For GaAs (zinc blende), which pressure gives a volume per atom of 22.3 Å³ within 0.1 Å³? Calculations with r2SCAN in VASP 6.6.1 answer this. We can run at 0, 1.5, 3 and 6 GPa and at no other setting.

The first run is at 0 GPa. It gives 22.8 Å³.

It is known that pressure lowers the volume per atom. The value is too high, so 1.5 GPa is the next setting. It gives 22.3 Å³.

The target was 22.3 Å³. This result is within the tolerance, so the search stops.